Calculations with PW91 in VASP are used to find at which thickness of a hydrogen-capped film with (110) faces the electron affinity of SiGe (zinc blende) comes to 3.25 eV, within 0.03 eV. Prior to the calculations, PBEsol was used to relax the crystal structures. Runs could be performed at 3.9, 5.9, 7.9 and 9.8 Å and at no other settings.

To begin with, a run at 9.8 Å gives 3.49 eV. With the first run placed at the extreme end of the range and its result too high, the search could only move in one direction. 7.9 Å was therefore tried next, giving 3.39 eV. Going further in the same direction, a run at 3.9 Å gives 2.88 eV. Since the results at 3.9 Å and 7.9 Å bracket the target, 5.9 Å, which lies between them, comes next and gives 3.23 eV. Since this is within the tolerance of the target value, the search was complete after four runs.